**Setting the volume per atom of GaCuO2 (P6_3/mmc) by biaxial strain in the (11-20) plane**

The target is a volume per atom of 10.791 Å³ for GaCuO2 (P6_3/mmc), within 0.010 Å³. I varied the biaxial strain in the (11-20) plane and calculated each setting with PET-OMAD-S in UPET 0.3.1. I can only run it at -1, -0.5, 0, +0.5 and +1 %.

At +1 %, the first result is 11.044 Å³. The current value is too high. The relevant fact here is that stretching a crystal usually gives it more volume. Following it, the next setting is +0.5 %. That run gives 10.976 Å³. A straight line through the last two runs reaches the target at about -0.86 %. The nearest available setting is -1 %, which gives 10.785 Å³. So the answer is -1 %, where the result is 10.785 Å³. The search took three runs.